Search among films that contain molybdenum for a target density of states near the Fermi level

Which of 9 films that contain molybdenum has a density of states near the Fermi level of 0.7 states/eV per atom, within 0.1 states/eV per atom? To answer this, PBEsol calculations in the unnamed plane-wave code were run for one candidate at a time. For reference, the candidates' mean nearest-neighbour distances from earlier calculations were as follows.

```
candidate         crystal structure                     film  mean nearest-neighbour distance (Å)
Mo10S2O13(10-11)                  –   10 Å, S at the surface                               2.0342
Co2MoB4(001)                      –  12 Å, Co at the surface                               1.9221
TiNb2Mo3(110)                P4/mmm                    4.5 Å                               2.5909
WMo5(100)                      P2/m                    8.1 Å                               2.5605
TaMo3N4(10-10)                P-3m1                   12.3 Å                               2.1267
MoAs2(110)                     C2/m                    6.1 Å                               2.5306
Ti3MoSi2C6(100)                  C2                   14.5 Å                               1.9070
ReMoTe2S2(110)                 Imm2                    5.0 Å                               2.4519
MoGeC2(11-20)                  P3m1                    4.8 Å                               1.9634
```

The search drew on earlier results for films that contain molybdenum, in which a larger mean nearest-neighbour distance mostly coincided with a higher density of states near the Fermi level. For Mo10S2O13(10-11), the first candidate, the result was 0.4 states/eV per atom. Since the value fell short of the target, TaMo3N4(10-10) was chosen for its larger mean nearest-neighbour distance of 2.1267 Å. Its result was 0.5 states/eV per atom. Below target, so the search moved to a larger mean nearest-neighbour distance: ReMoTe2S2(110) (2.4519 Å) gave 0.5 states/eV per atom. The result lay below the target. The next candidate, WMo5(100), had a larger mean nearest-neighbour distance (2.5605 Å) and gave 0.8 states/eV per atom. This was the crystal sought, and the search for 0.7 states/eV per atom ended after four runs.